Calculations with PBE in VASP 6.6.1 are used to find the share of Te replaced by Se at which the lattice parameter a of MoTe2 (single layer) equals 3.460 Å to within 0.020 Å. Only the settings 0, 16.7, 50, 83.3 and 100 % were available for the runs.

First, 83.3 % is tried, giving 3.356 Å. One run does not reveal in which direction a higher value lies, so a second run is made at 50 %. The result is 3.429 Å.

The last step went the right way but not far enough, so the next run is at 16.7 %, further on. It gives 3.513 Å. Neither of the adjacent settings 16.7 % and 50 % meets the tolerance, although the target of 3.460 Å lies between their results. The closest result belongs to 50 %, with 3.429 Å. A linear estimate between the two puts the crossing at roughly 38 %.

For reference, every run discussed in this section is collected in the following table in chronological order.

```
share replaced (%)	a (Å)
83.3	3.356
50	3.429
16.7	3.513
```